At which pressure does the minimum direct gap of LiCl (rock salt) reach 8.220 eV, within 0.070 eV? We answer this with HSE06 calculations in PySCF. The crystal structures had been relaxed with r2SCAN before these calculations. Only the settings 0, 3, 6 and 12 GPa can be computed, and the search is restricted to them.

We start at 6 GPa and obtain 8.634 eV. The first value is too high, and one point gives no direction. The run at 0 GPa returns 7.737 eV. Drawing a straight line through the last two points gives about 3.2 GPa. The nearest setting we can use, 3 GPa, yields 8.220 eV. With this, the target is met and the search is complete.